At which biaxial strain in the (0001) plane does the volume per atom of Nb2TeSe2S (P3m1) reach 21.48 Å³, within 0.03 Å³? PBE+D3(BJ) calculations in VASP 6.6.1 answer this. Runs are possible at -0.5, 0, +0.5 and +1 %, and at no other setting.

At 0 %, the first calculation yields 21.64 Å³.

The current result is too high. We use the fact that stretching a crystal usually gives it more volume and choose -0.5 % as the next setting. This run gives 21.47 Å³.

This matches the target 21.48 Å³ within the tolerance, so no further run is needed. The search uses two runs.

If we interpolate between the runs, the value reaches exactly 21.48 Å³ at about -0.471 %.